## Setting strain along [010] under uniaxial stress so that Si2GeSn3N8 (Pm) has the wanted mean nearest-neighbour distance

Which strain along [010] under uniaxial stress gives Si2GeSn3N8 (Pm) a mean nearest-neighbour distance of 1.8521 Å, within 0.0004 Å? Each run is a PET-OMat-S calculation in UPET 0.3.1. The available settings are -1.5, -0.75, 0, +0.75 and +1.5 %, and no runs can be made at other values.

Initial setting 0 % gives 1.8563 Å.

The value so far is too high. Since stretching a crystal usually moves its atoms apart, the next setting is -1.5 %, which gives 1.8521 Å.

This meets the target within the tolerance, and no further runs are needed.